Searching crystals that contain indium for a target band gap

The task is to find which of 14 crystals that contain indium has a band gap of 1.3 eV, to within 0.1 eV. We work through the candidates one by one. The calculations use r2SCAN in GPAW 26.7.0.

The table below gives the known mean atomic mass of every candidate.

```
candidate	mean atomic mass (u)
YInN2 (R-3m)	58
Mg2In2CdSiO8 (Cm)	39
ScIn2N3 (Cmc2_1)	53
TiInCu2 (Heusler)	72
ScAl2InSe6 (Cm)	69
GaIn3Sb2As2 (Cm)	101
Y3InN4 (Cmmm)	55
Al3InSe6 (Cm)	67
Al5In3As4P4 (P1)	56
InNi4Bi (P-6m2)	93
YScIn2N4 (I-4m2)	52
LaIn3 (Cu3Au type)	121
Sr2TaInO6 (P2_1/c)	57
AlIn2SbP2 (P-3m1)	73
```

Among crystals that contain indium, a higher mean atomic mass mostly goes with a smaller band gap. This is known from earlier results. It guided my choice.

Our first candidate is InNi4Bi, with a calculated band gap of 0.0 eV. The result is below the target. The next candidate should have a lower mean atomic mass. We choose TiInCu2, at 72 u. It gives 0.0 eV. This is too low. So we pick a crystal with a lower mean atomic mass: YScIn2N4, with 52 u. It gives 1.6 eV. A linear estimate from the last two results gives a mean atomic mass of about 56 u. Al5In3As4P4 is the closest of the remaining candidates, with 56 u. It gives 1.8 eV. With Al5In3As4P4, we got further from the target. This does not fit the rule of thumb. The mean atomic mass is only part of the story. The search continues. Since the result is too high, we look for a higher mean atomic mass. ScAl2InSe6 has 69 u. Its result is 1.3 eV. This is within the tolerance. So this crystal is the one, found after five runs.